### Screening crystals of space group R3m for a target band gap

Which of 15 crystals of space group R3m has a band gap of 2.56 eV within 0.10 eV is determined by HSE06+D3(BJ) calculations in the unnamed plane-wave code, one candidate at a time. Before the calculations, each structure was relaxed with PBE.

Each candidate's mean atomic mass is already available, as listed below.

```
candidate    mean atomic mass (u)
Al4SbAs2P                      51
AlIn4Sb3As2                   100
Al2O3                          20
AlIn4Sb3N2                     88
AlIn4Sb3P2                     91
CdHgTeSe                      130
YSc2AlN4                       33
CaMg2HgO4                      44
Al2Ga3P5                       42
Si6GeC7                        23
Cd3Hg2Se2S3                    99
ZnCdSe2                        84
Ga5As4P                        68
YSc2InN4                       44
CdZnS2                         60
```

For crystals of space group R3m, earlier results show that a higher mean atomic mass mostly goes with a smaller band gap, and the choice of candidates follows this. The search begins with CdZnS2, at 2.36 eV. To raise the result, Al4SbAs2P is chosen for its lower mean atomic mass of 51 u. It gives 1.08 eV. Al4SbAs2P takes the result further from the target, contrary to expectation from its mean atomic mass. Other factors matter, and the search continues. Since the value falls short of the target, Al2O3 follows, with a lower mean atomic mass (20 u) and a result of 5.75 eV. By a straight line through the two latest results, the target lies near a mean atomic mass of 41 u. Al2Ga3P5, at 42 u, is nearest and gives 2.30 eV. The value is below the target. A candidate with a lower mean atomic mass, YSc2AlN4 at 33 u, gives 1.22 eV. With YSc2AlN4, the result moved away from the target despite its mean atomic mass. The mean atomic mass is thus only a partial guide, and the search proceeds. Since the value falls short of the target, Si6GeC7 follows, with a lower mean atomic mass (23 u) and a result of 2.58 eV. With the target of 2.56 eV met within tolerance, this crystal ends the search. In total, six runs were made.